**Which of the crystals of four elements has the wanted bulk modulus**

We search 13 crystals of four elements for a bulk modulus of 121.28 GPa, within 7.00 GPa. Candidates are calculated one by one with MACE-MPA-0 in MACE.

The table below shows the volume per atom of each candidate, as found in earlier calculations.

```
candidate   structure  volume per atom (Å³)
LuAl2InO6          R3                10.518
MnFeCo3Ni3       R-3m                11.290
MgZnPI           Pmm2                28.665
TaNbMnCr3         R3m                13.717
Cr6Cu2CN        Fm-3m                10.911
MnFe2CoPd8       Pmm2                14.632
Ge2SnTeSe2       P3m1                26.893
Zr4Ti2NbN7       R-3m                11.271
La4BiSbO4      P4/nmm                23.218
HfCoNiSi2       I-4m2                13.560
NbCrSiC          Pmm2                12.187
Al8Cu2PtIr       C222                15.475
Zn2GePbO6          R3                11.380
```

Among crystals of four elements, those with a larger volume per atom mostly have a lower bulk modulus, according to earlier results. The search follows this. The first candidate is HfCoNiSi2. Its bulk modulus comes out as 173.06 GPa. The result exceeds the target, so a larger volume per atom is needed. MnFe2CoPd8 has 14.632 Å³ and gives 162.66 GPa. The value is too high. Next comes Al8Cu2PtIr, whose volume per atom is larger, at 15.475 Å³. It gives 148.53 GPa. This lies above the target. We move to a larger volume per atom and pick La4BiSbO4 (23.218 Å³). It gives 70.25 GPa. This search found nothing. The target was 121.28 GPa. Read with the search rule, the results so far put the volume per atom of the wanted crystal between 15.475 Å³ and 23.218 Å³. No remaining candidate has a volume per atom in that range. The nearest result was 148.53 GPa, for Al8Cu2PtIr.